**Ge2N2O (Imm2): adjusting strain along [010] under uniaxial stress to reach a chosen uniaxial stress**

Goal: find the strain along [010] under uniaxial stress at which the uniaxial stress of Ge2N2O (Imm2) reaches 4.34 GPa, within 0.40 GPa. We run PBE calculations in VASP 6.6.1. The only settings we can calculate are -3, -1.5, +1.5 and +3 %.

We begin with -3 %, which yields -4.43 GPa. The current value is too low. Because more stretching needs more tensile stress, the search continues with +1.5 % and gets 2.20 GPa. A straight line through the last two runs reaches the target at about +3.0 %. The nearest available setting is +3 %, and it gives 4.40 GPa. The value is close enough to 4.34 GPa, so the search closes after three runs.